At which pressure does the volume per atom of ScAlGaInO6 (Cm) reach 12.03 Å³, within 0.03 Å³? Calculations with PBE in VASP 6.6.1 answer this. Calculations can be run at 0, 2.5, 5 and 7.5 GPa and at no other settings.

Starting at 5 GPa, the result is 11.82 Å³.

The current value is too low. Since pressure lowers the volume per atom, the next run uses 0 GPa, which gives 12.25 Å³.

Drawing a straight line through the last two runs puts the target at about 2.6 GPa. The run at 2.5 GPa, nearest to it, gives 12.03 Å³.

The tolerance is met, which completes the search after three runs.